**Search over biaxial strain in the (001) plane for a target mean nearest-neighbour distance of SrCaTi2O6 (I-42m)**

The question addressed is at which biaxial strain in the (001) plane the mean nearest-neighbour distance of SrCaTi2O6 (I-42m) reaches 2.0784 Å, within 0.0020 Å. This is answered by rigid-ion Morse calculations in LAMMPS. Only the settings -4.5, -3, -1.5 and 0 % are available for the runs.

A first run was made at -1.5 %, giving 2.0672 Å. With the value so far being too low, the search is moved towards 0 %, because stretching a crystal usually moves its atoms apart. This run gives 2.0795 Å.

The result lies within the tolerance of the target, and no further runs are made. In total, two runs were required. By interpolation between the runs, a value of exactly 2.0784 Å is expected at about -0.13 %.